Finding a crystal with a given elastic constant C12 among crystals of space group P3m1 that contain oxygen

The task is to find which of 10 crystals of space group P3m1 that contain oxygen has an elastic constant C12 of 151.56 GPa, within 2.00 GPa. For this, the elastic constant C12 of one candidate after another is calculated with SevenNet-0, using SevenNet.

From earlier calculations, the formation energy is already available for every candidate. These values are shown below.

| candidate | formation energy (eV/atom) |
|---|---|
| MgCdCu2O4 | -1.10 |
| ZnSnO2 | -1.19 |
| ZrHfTiPb3O9 | -2.46 |
| La2LuYO6 | -3.48 |
| MgBeO2 | -2.54 |
| AlCuO2 | -1.66 |
| LuYO3 | -3.58 |
| La2LuY3O9 | -3.50 |
| MgZn2Cd3O6 | -1.41 |
| Zn3HgO4 | -1.12 |

In earlier results for crystals of space group P3m1 that contain oxygen, crystals with a higher formation energy mostly showed a lower elastic constant C12. Candidates are therefore picked with this trend in mind.

The search is started with MgZn2Cd3O6. Its elastic constant C12 comes out as 82.68 GPa.

The value is too low. The next candidate is therefore La2LuY3O9, whose formation energy of -3.50 eV/atom is lower, and 137.71 GPa is found for it.

A lower formation energy should bring the value up, so LuYO3 is chosen, with -3.58 eV/atom. Its result is 152.45 GPa.

This crystal is therefore the one that was looked for, and the search is complete.